To find the biaxial strain in the (0001) plane at which the strain normal to the plane of BN (wurtzite) comes to 0.35 % (within 0.03 %), I did a series of PBEsol calculations with Quantum ESPRESSO. Only -3, -1.5, +1.5 and +3 % are available as settings for these runs.

At -1.5 %, the first result was 0.17 %.

With the current value too low, and given that a crystal that is stretched in a plane usually gets thinner across it, the sensible next step was -3 %. It produced 0.34 %.

With that, the target of 0.35 % is met within the tolerance, and the search is done.